**On the pressure required for a prescribed lattice parameter a of H3SeC4 (P2_1/c)**

The question addressed here is at which pressure the lattice parameter a of H3SeC4 (P2_1/c) reaches 9.0556 Å, within 0.0200 Å. It is answered by rVV10 calculations in the unnamed code. Calculations can be carried out only at 0, 1.5, 3 and 6 GPa.

Starting at 0 GPa, the calculation returns 9.3947 Å.
The current value is too high. It is known that pressure usually shortens the lattice parameters. The search therefore moves to 1.5 GPa, which yields 9.3021 Å.
Linear estimation from the last two results places the target near 5.5 GPa. The closest setting available is 6 GPa, where the value is 9.0546 Å.
The result is within the tolerance, so the search is complete after three runs.